At which share of Si replaced by Al does the density of states near the Fermi level of CoSiGe (P4/nmm) reach 0.602 states/eV per atom, within 0.008 states/eV per atom? This is answered here by calculations with vdW-DF3-opt2 in Quantum ESPRESSO. The runs were limited to 0, 25, 50, 75 and 100 %, and any answer has to be chosen from among these settings.

At 25 %, the starting point, the result is 0.572 states/eV per atom.

The value is below the target. One run alone does not show the direction, so we try 50 % next and obtain 0.606 states/eV per atom.

At 50 % the result, 0.606 states/eV per atom, lies close enough to 0.602 states/eV per atom, and the search ends after two runs.